We look for a crystal with a change in volume per atom of 2.137 %, give or take 0.080 %, among 9 indium-doped crystals. Each candidate is calculated in turn with PBEsol in the unnamed plane-wave code. From earlier calculations, the distance to the site's neighbours of each candidate is already known. The values are listed below.

| candidate | crystal structure | defect | mean distance to neighbours (Å) |
|---|---|---|---|
| Mn3Cd2Te5 | R3m | In-doped, cell of 30 atoms | 2.89 |
| Ti3AlC | Pm-3m | In-doped, cell of 35 atoms | 2.98 |
| CdCu2GeTe4 | I-42m | In-doped, cell of 40 atoms | 2.84 |
| SrCaZn4P4 | C2/m | In-doped, cell of 30 atoms | 2.54 |
| MgSiP2 | I-42d | In-doped, cell of 40 atoms | 2.57 |
| CdGeAs2 | I-42d | In-doped, cell of 32 atoms | 2.60 |
| Sc2Ge2O7 | C2/m | In-doped, cell of 33 atoms | 2.02 |
| La2Ti2O7 | Cmc2_1 | In-doped, cell of 44 atoms | 2.11 |
| CoPtO2 | R-3m | In-doped, cell of 28 atoms | 2.09 |

In indium-doped crystals, as earlier results show, the change in volume per atom mostly decreases as the distance to the site's neighbours becomes larger. This served as our guide in the search.

We start with In-doped Mn3Cd2Te5, which gives 0.793 %. The last result falls short, so we go to In-doped SrCaZn4P4, where the distance to the site's neighbours is smaller (2.54 Å). The calculation gives 2.157 %. This is the crystal we were looking for, so the search ends here.